Here the biaxial strain in the (0001) plane is varied until the volume per atom of Al2AsP (P3m1) lies within 0.04 Å³ of 21.91 Å³. Every run uses PBEsol and the program VASP 6.6.1. Runs are available at -0.75, 0, +0.75 and +1.5 % only, so the answer must be sought among these settings.

The first run, at 0 %, gives 21.66 Å³.

As the current value is too low and stretching a crystal usually gives it more volume, the search moves to +0.75 %. This gives 21.89 Å³.

The value is now close enough to 21.91 Å³, and no further runs are needed.